# Tuning the volume per atom of HfTiSi4 (Amm2) by biaxial strain in the (010) plane

Using MACE and MACE-MPA-0, a series of runs was performed on HfTiSi4 (Amm2) to locate the biaxial strain in the (010) plane at which its volume per atom equals 14.761 Å³ within 0.030 Å³. The available settings are limited to -3.6, -2.4, -1.2 and 0 %.

The first run, at 0 %, gives 15.229 Å³.

So far the value is too high. It is known that stretching a crystal usually gives it more volume. The search therefore continues with -2.4 %, and the result is 14.779 Å³. This agrees with the target of 14.761 Å³ within the tolerance, and the search ends after two runs.